I want to find the biaxial strain in the (0001) plane at which the electronic permittivity of CuScO2 (P6_3/mmc) reaches 5.89, within 0.01, using PBE calculations in VASP. My runs have to be done at one of -1.6, -0.8, 0, +0.8 and +1.6 %.

Starting at 0 %, I get 5.86. The value is below the target. To find out which way to move, I ran −1.6 %, which gives 5.93. The linear estimate from the last two runs is about −0.69 %. I used −0.8 %, the closest setting, and got 5.89. Good enough: the result is within tolerance, and I made three runs in total.